**On the choice of biaxial strain in its plane that gives Ge2SeS (single layer) a desired minimum direct gap**

The question here is at which biaxial strain in its plane the minimum direct gap of Ge2SeS (single layer) reaches 1.09 eV, within 0.01 eV, and calculations with PBEsol in GPAW 26.7.0 are used to answer it. It should be kept in mind that the available settings are restricted to 0, +0.5, +1 and +1.5 %, and no calculation can be performed between or beyond them.

Starting at +1.5 %, one obtains 1.16 eV.

The search began at an end of the available settings, where the result proved too high. With every remaining option on the opposite side, the natural next step was +1 %, and it produced 1.12 eV.

Drawing a straight line through the last two points, one expects the target near +0.62 %. The run at +0.5 %, the nearest setting to this, yields 1.08 eV.

That is close enough to 1.09 eV, so no further run is needed.